At which pressure does the density of Mg (hcp) reach 2.50 g/cm³, within 0.03 g/cm³? Calculations with PBE in the unnamed code answer this. Calculations are available only at the following settings: -1, 0, 0.9, 2.1, 4.5, 9, 15, 22.5 and 30 GPa.

The first run, at 0 GPa, gives 1.76 g/cm³. It helps here to recall that pressure raises the density. The value obtained so far is too low, so the next run uses 0.9 GPa, on the side this indicates, and yields 1.80 g/cm³. A straight line through the last two points meets the target at about 16.65 GPa. The nearest available setting, 15 GPa, yields 2.26 g/cm³. Drawing a straight line through the last two results, we expect the target at about 22.36 GPa. The closest setting we can use is 22.5 GPa. It gives 2.44 g/cm³. The direction was right but the distance too small. The next run, at 30 GPa, gives 2.59 g/cm³. Between the results for 22.5 GPa and 30 GPa, which are neighbours among the available settings, lies the target of 2.50 g/cm³. Neither result falls within the tolerance, so no setting satisfies the search. The nearer is 22.5 GPa, giving 2.44 g/cm³, and a straight line between the two results would reach the target at about 25.50 GPa.

It is useful to see the whole sequence at once, and the table below gives each run in the order in which it was made.

| pressure (GPa) | density (g/cm³) |
|---|---|
| 0 | 1.76 |
| 0.9 | 1.80 |
| 15 | 2.26 |
| 22.5 | 2.44 |
| 30 | 2.59 |